This section searches for the strain along [11-20] under uniaxial stress at which ZrNb5CN5 (P3m1) has a volume per atom of 11.228 Å³, within 0.010 Å³. The runs use PET-OMat-S in UPET. No values are stored for settings other than 0, +1, +2 and +3 %.

The first run, at 0 %, gives 11.198 Å³. The value so far is too low. Since stretching a crystal usually gives it more volume, the next run uses +2 %, which gives 11.303 Å³. Drawing a straight line through the last two results puts the target near +0.6 %. The closest setting on offer, +1 %, gives 11.250 Å³. Neither 0 % nor +1 % gives a result within the tolerance, even though these neighbouring settings enclose the target of 11.228 Å³. The better of the two is +1 %, at 11.250 Å³. A linear estimate between them puts the target at about +0.6 %.